Using r2SCAN in VASP, we went through 11 crystals of space group C2/m one candidate at a time, looking for one with a formation energy of -0.673 eV/atom, within 0.100 eV/atom. For reference, the table below lists the mean nearest-neighbour distance of each candidate, taken from earlier calculations.

| candidate | mean nearest-neighbour distance (Å) |
|---|---|
| Hf2Ti2VN5 | 2.08 |
| Zr2Hf2CN3 | 2.27 |
| Pb4TeSeS2 | 3.04 |
| ZrO2 | 2.01 |
| HfO2 | 1.98 |
| TiO2 | 1.86 |
| RbSb2 | 3.18 |
| Zr2SiGeO8 | 1.87 |
| YScN2 | 2.30 |
| CaAsP2 | 2.42 |
| LaYSi2O7 | 1.75 |

Earlier work on crystals of space group C2/m shows that their mean nearest-neighbour distance and formation energy mostly rise together: a larger mean nearest-neighbour distance tends to mean a higher formation energy. This informs our choice. Calculating TiO2 first, we find a formation energy of -3.367 eV/atom. This is too low, so we turn to a crystal with a larger mean nearest-neighbour distance: Pb4TeSeS2, whose mean nearest-neighbour distance is 3.04 Å. It gives -0.617 eV/atom. This is within the tolerance of the target value, so this crystal is the one we were looking for, found after two runs.